The task is to find the pressure that gives Sc2Ge2Te3S2 (Cm) a volume per atom of 22.568 Å³, to within 0.100 Å³. The runs use PET-OMAD-S in UPET 0.3.1. Calculations are available only at the following settings: 0, 1.5, 3 and 6 GPa.

At 0 GPa, the result is 24.972 Å³. The value so far is too high. Since pressure lowers the volume per atom, the next run moves to 1.5 GPa, which gives 24.241 Å³. The last two runs, joined by a straight line, point to about 4.9 GPa. The run at 6 GPa, the nearest setting, gives 22.543 Å³. This lies within the tolerance of the target, so the search ends after three runs.